The target is an ionisation energy of 6.650 eV ± 0.080 eV. Among 12 films with (010) faces, candidates are calculated one by one using PBEsol (VASP). The calculations used structures relaxed at the PBE level. Earlier calculations give the band gap of each candidate:

```
candidate        crystal structure             film  band gap (eV)
MgZnO2(010)                   C2/m            7.6 Å          0.746
CdSb(010)                     Pbca            8.4 Å          0.573
SiGe3Sn2(010)                   Cm  6.4 Å, H-capped          1.135
HfTi2Si3C6(010)                 Cm           14.5 Å          0.491
Al4SbAsP2(010)                  Cm            6.1 Å          0.179
TlAgTe(010)                   Pnma            9.9 Å          1.195
GaInS3(010)                     Cm            5.8 Å          1.884
AlIn4As5(010)                   Cm            8.6 Å          0.928
SiGe(010)                     Imm2  5.9 Å, H-capped          1.474
SiGeSn(010)                     Cm  8.4 Å, H-capped          1.099
Ge2N2O(010)                 Cmc2_1            8.8 Å          1.532
Si2N2O(010)                 Cmc2_1            8.3 Å          2.869
```

For films with (010) faces, a higher ionisation energy is mostly found together with a larger band gap, according to earlier results. Candidates are chosen accordingly.

The first candidate, TlAgTe(010), gives an ionisation energy of 4.781 eV. The value falls short of the target. Si2N2O(010), whose band gap is larger at 2.869 eV, is calculated next. It gives 6.597 eV. With this result, the crystal matching the target of 6.650 eV is found.